# Finding the pressure that gives NaBr (rock salt) a chosen lattice parameter a

The goal is to find the pressure that gives NaBr (rock salt) a lattice parameter a of 5.5842 Å, within 0.0200 Å. Calculations with PET-OMAD-S in UPET are used for this. We were limited to runs at 0, 2, 4 and 6 GPa.

The search begins at 4 GPa. Here the result is 5.6699 Å. So far the result is too high. Since pressure usually shortens the lattice parameters, the next setting should be 6 GPa. The run with 6 GPa gives 5.5823 Å.

The result matches 5.5842 Å within the tolerance. So the search stops after two runs. Between the runs, an interpolation puts exactly 5.5842 Å at about 5.96 GPa.